Which of these 12 point defects in crystals that contain calcium has a substitution energy of 2.416 eV, within 0.200 eV? We calculate the substitution energy for one candidate at a time, using PBE in Quantum ESPRESSO 7.5.

Before we start, it helps to look at the distance to the site's neighbours of each candidate. These values come from earlier calculations:

| candidate | crystal structure | defect | mean distance to neighbours (Å) |
|---|---|---|---|
| BaCaTi2O6 | Pmm2 | Pb-doped, cell of 40 atoms | 2.49 |
| Ca3PbF8 | Cmmm | Cl-doped, cell of 24 atoms | 2.91 |
| CaF2 | fluorite | O-doped, cell of 24 atoms | 2.40 |
| CaAg | Cmcm | Ga-doped, cell of 24 atoms | 3.11 |
| CaSnO3 | cubic perovskite | Sc-doped, cell of 40 atoms | 2.81 |
| Ca4InBi | P4mm | Na-doped, cell of 24 atoms | 3.84 |
| CaLi4CdGe2 | R-3m | Sc-doped, cell of 32 atoms | 3.00 |
| CaMgF4 | Cmmm | Li-doped, cell of 24 atoms | 2.34 |
| CaIn2 | P6_3/mmc | Sr-doped, cell of 36 atoms | 3.58 |
| Ca2HN | P-3m1 | Si-doped, cell of 36 atoms | 2.72 |
| Na2CaOF2 | P4/mmm | Cd-doped, cell of 24 atoms | 2.38 |
| CaAlF5 | C2/c | Pb-doped, cell of 28 atoms | 2.24 |

For point defects in crystals that contain calcium, a larger distance to the site's neighbours mostly goes with a lower substitution energy, as earlier results show. That helps us decide which candidate to try. First we calculate Li-doped CaMgF4 and get a substitution energy of 5.197 eV. The value is above the target. We move to a larger distance to the site's neighbours and pick Sc-doped CaLi4CdGe2, with 3.00 Å, which gives −0.055 eV. A linear estimate based on the last two results points to a distance to the site's neighbours of about 2.69 Å. We pick Si-doped Ca2HN, whose distance to the site's neighbours of 2.72 Å is nearest among the remaining crystals, and get 4.385 eV. Following a straight line through the two latest results, we want a distance to the site's neighbours near 2.84 Å. Sc-doped CaSnO3, with 2.81 Å, is the closest one left. It gives 2.385 eV. This crystal meets the target of 2.416 eV, so no more candidates need to be checked. In total the search took four runs.